**Target effective hole mass: a search through crystals of space group I4/mcm**

The question is which of 12 crystals of space group I4/mcm has an effective hole mass of 1.4 mₑ, within 0.1 mₑ. The effective hole mass is calculated with r2SCAN in GPAW, one candidate at a time. For each candidate, the band gap was calculated earlier. The table below collects these values.

<table>
<tr><th>candidate</th><th>band gap (eV)</th></tr>
<tr><td>CdPbTe2</td><td>0.46</td></tr>
<tr><td>AlGaTe2</td><td>0.57</td></tr>
<tr><td>KInTe2</td><td>1.36</td></tr>
<tr><td>AlTlTe2</td><td>0.91</td></tr>
<tr><td>SrHfO3</td><td>4.66</td></tr>
<tr><td>YTlSe2</td><td>1.61</td></tr>
<tr><td>SrPbO3</td><td>0.44</td></tr>
<tr><td>KSn2Br5</td><td>2.59</td></tr>
<tr><td>KGe2Br5</td><td>2.30</td></tr>
<tr><td>KPb2Br5</td><td>3.35</td></tr>
<tr><td>CsHF2</td><td>7.32</td></tr>
<tr><td>AlGaS2</td><td>0.38</td></tr>
</table>

For crystals of space group I4/mcm, earlier results link the band gap to the effective hole mass. A larger band gap mostly means a larger effective hole mass. Candidates are chosen accordingly.

1. The first calculation is for AlTlTe2. The result is 0.5 mₑ.
2. The value lies below the target. So the next candidate should have a larger band gap. KPb2Br5 is chosen, at 3.35 eV. Its result is 1.4 mₑ.

The condition is fulfilled by this crystal. No further candidates are examined.